I searched for the biaxial strain in the (0001) plane that gives BeCdSeS (P3m1) a minimum direct gap of 1.03 eV, accepting a deviation of 0.04 eV. All runs used SCAN with GPAW 26.7.0. These values refer to structures relaxed beforehand with PBEsol. Calculations can only be run at the following settings: -3.6, -2.4, -1.2 and 0 %.

At -2.4 %, the calculation gives 1.15 eV. The value is above the target. Since one point does not indicate the direction, I tried -3.6 % next, which gave 0.93 eV. The search ends without a suitable setting. The target of 1.03 eV lies between the results for -3.6 % and -2.4 %, which are neighbouring settings, but neither result falls within the tolerance. The closer of the two is -3.6 %, with 0.93 eV. A linear interpolation between the two results reaches the target at roughly -3.1 %.